This part of the report searches for the pressure that gives GaSn3 (Fm-3m) a volume per atom of 25.2 Å³, within 0.1 Å³, based on calculations with PBE in GPAW. Only the settings 0, 1.5, 3 and 6 GPa were available for the runs.

The search begins at 6 GPa, where the result is 23.4 Å³. It is known that pressure lowers the volume per atom. As the current value was too low, this pointed towards 3 GPa, and that run returned 24.5 Å³.

Drawing a straight line through the last two results, the target would be reached at about 1.1 GPa. The closest setting available is 1.5 GPa, and it gives 25.2 Å³. That is within the tolerance, so this run concluded the search.